At which share of B replaced by Al does the maximum zone-centre vibration frequency of BP (zinc blende) reach 445.86 cm⁻¹, within 20.00 cm⁻¹? Calculations with PBEsol in VASP 6.6.1 answer this. We can compute results at 0, 25, 50, 75 and 100 %, and at no other setting.

The search begins at 75 %, with a result of 581.23 cm⁻¹. This value is too high. With only one run, the direction is open. A second run at 25 % gives 697.97 cm⁻¹. The value moved away from the target. We try the other direction, at 100 %. It yields 433.74 cm⁻¹. This is within the tolerance, and the search ends.